## Tuning the maximum zone-centre phonon frequency without LO shift of BaAlGe (P-6m2) through the biaxial strain in the (0001) plane

My goal was a maximum zone-centre phonon frequency without LO shift of 325 cm⁻¹ for BaAlGe (P-6m2), within 2 cm⁻¹, by adjusting the biaxial strain in the (0001) plane. I did the calculations in UPET at the PET-OMAD-S level. I can't choose the setting freely. The runs can be done at 0, +0.75, +1.5 and +2.25 % and at no other values.

I began with 0 %, which gave 337 cm⁻¹.
The value from my first run was too high, and that run had used the last setting available in that direction. That left one side only, so I tried +0.75 % and got 326 cm⁻¹.
This meets the target of 325 cm⁻¹ within the tolerance, and I ended the search after two runs.